Finding the right strain along [0001] under uniaxial stress for a chosen c-axis lattice thermal conductivity at 300 K in CdAs2O6 (P-31m)

At which strain along [0001] under uniaxial stress does the c-axis lattice thermal conductivity at 300 K of CdAs2O6 (P-31m) reach 5.0 W/(m K), within 0.1 W/(m K)? Calculations with PET-OMAD-S in UPET can answer this. Runs were possible at a fixed set of settings only. These were 0, +0.75, +1.5 and +2.25 %.

The first run is at 0 %. It gives 5.4 W/(m K). With +1.5 %, the value is 4.5 W/(m K). This setting comes next because the first run, at one end of the range, gave a value that was too high. Only one side was left to try. Fitting a straight line to the last two runs gives about +0.67 %. So the next run is at +0.75 %. It gives 5.0 W/(m K). That meets the target of 5.0 W/(m K), so the search is over.